This workflow searches for the biaxial strain in the (100) plane that brings the in-plane stress of Ba2TaAlO6 (P4/mmm) to -4.5 GPa (tolerance 0.7 GPa). Each run is a PET-OMat-S calculation in UPET 0.3.1. Only the settings -2, -1, +1 and +2 % are available for runs in this workflow.

Starting at -1 % gives a value of -3.0 GPa. At this point the result is too high. It is known that more stretching needs more tensile stress, so the search moves to -2 %, obtaining -6.5 GPa. As the neighbouring settings -2 % and -1 % bracket -4.5 GPa but both miss the tolerance, the search closes without a result. The nearest value is -3.0 GPa, obtained at -1 %, and a straight line between the two results meets the target at approximately -1.4 %.